Tuning the lattice parameter c of Ge4Te3Se (Pm) by pressure

The question is at which pressure the lattice parameter c of Ge4Te3Se (Pm) comes to 5.7354 Å to within 0.0100 Å. It is answered by calculations with PBEsol in VASP 6.6.1. The available settings are limited to 0, 2, 4 and 6 GPa, and each run uses one of these.

At 0 GPa the first result is 5.8927 Å. The current result is too high. It is known that pressure usually shortens the lattice parameters, so the search moves to 4 GPa, where the value is 5.7411 Å. This meets the target of 5.7354 Å within the tolerance, and the search stops here.